### A search among films with (11-20) faces for a given ionisation energy

The aim is to identify, among 12 films with (11-20) faces, one with an ionisation energy of 5.1 eV within 0.1 eV. The candidates are calculated one after the other with rSCAN in VASP 6.6.1. The crystal structures had been relaxed beforehand with PBEsol.

From earlier calculations, the band gap is known for each of the candidates. The table below gives these values.

```
candidate            crystal structure                    film  band gap (eV)
MgPbSeS(11-20)                     R3m                   8.0 Å            2.1
RbKCl2(11-20)                     R-3m                  11.3 Å            5.0
LiAlO2(11-20)                     R-3m                   8.4 Å            4.1
AlGaSbAs(11-20)                    R3m                  10.5 Å            0.8
GaAlN2(11-20)                     R-3m                   7.3 Å            0.2
AlGaSbP(11-20)                     R3m                   8.2 Å            1.1
Al2O3(11-20)                       R-3                   9.6 Å            4.2
In2CS(11-20)                      P3m1                   3.8 Å            1.3
Ga5In3Bi2N10(11-20)                  –  8 Å, Bi at the surface            1.8
BiSb(11-20)                        R3m                   8.9 Å            0.2
ZnHgSeS(11-20)                    P3m1                   8.1 Å            1.7
NaLi5P2(11-20)                    P3m1                  10.8 Å            1.5
```

The choice is guided by a trend seen in earlier results for films with (11-20) faces: among them, a larger band gap mostly goes with a higher ionisation energy. The first candidate is GaAlN2(11-20), for which an ionisation energy of 4.8 eV is obtained. This result is too low, so a crystal with a larger band gap is taken next: AlGaSbAs(11-20), with a band gap of 0.8 eV. It gives 5.1 eV. With 5.1 eV, AlGaSbAs(11-20) meets the target of 5.1 eV, after two runs.